Which of 11 crystals of space group P3m1 has a volume per atom of 11.80 Å³, within 0.20 Å³? The volume per atom is calculated with PBEsol in VASP 6.6.1, one candidate at a time.

The following table gives the mean atomic mass, already known, for every candidate.

| candidate | mean atomic mass (u) |
|---|---|
| ZrHf2C2N | 81 |
| B2AsN | 28 |
| TiSnSe | 82 |
| Zr2WMo3N6 | 62 |
| Hf3Ta3C4 | 113 |
| WSi3C4 | 40 |
| HfTaC | 124 |
| AlWCN | 59 |
| AlWPC | 63 |
| Co4Ag5Sn3 | 94 |
| Al3Cu4Ag3 | 66 |

The choice is guided by earlier results for crystals of space group P3m1, in which the volume per atom is mostly larger where the mean atomic mass is higher. Starting with Al3Cu4Ag3, the result is 14.21 Å³. Too high a value calls for a lower mean atomic mass, and WSi3C4, with 40 u, is calculated next, yielding 10.95 Å³. Since the result is too low, a higher mean atomic mass is required. The candidate AlWCN (59 u) gives 11.75 Å³. The search is ended here, since this crystal is the one sought. It was found after three runs.